This search looked among 12 crystals that contain gallium for one with an estimated Vickers hardness of 7.43 GPa, within 0.20 GPa, calculating one candidate after another with PET-OMAD-S in UPET 0.3.1. Values of the bulk modulus from earlier calculations are given below for all candidates.

```
candidate    structure  bulk modulus (GPa)
AlGaIn2N4         P3m1                 153
Al2GaAs3         I-4m2                  66
Al3GaP2N2         P3m1                 109
Ga2InBAs4           Pm                  69
AlGa2InP4        P-42m                  76
Ga3In5Sb5P3         Pm                  51
AlGaIn2P4         P3m1                  72
AlGaIn2As4        P3m1                  59
Ga4In2As3P3         Cm                  66
AlGa2In2Sb5     C222_1                  44
GaIn4Sb5          Imm2                  41
GaInP2           P-4m2                  71
```

Previous results for crystals that contain gallium indicated that the estimated Vickers hardness mostly rose with the bulk modulus, those with a higher bulk modulus having a higher estimated Vickers hardness. The search followed this. The first candidate was GaInP2, with an estimated Vickers hardness of 5.21 GPa. Since the value fell short of the target, Al3GaP2N2, with its higher bulk modulus of 109 GPa, was taken next, giving 7.47 GPa. That result was within the tolerance, and the search among the crystals ended with this one.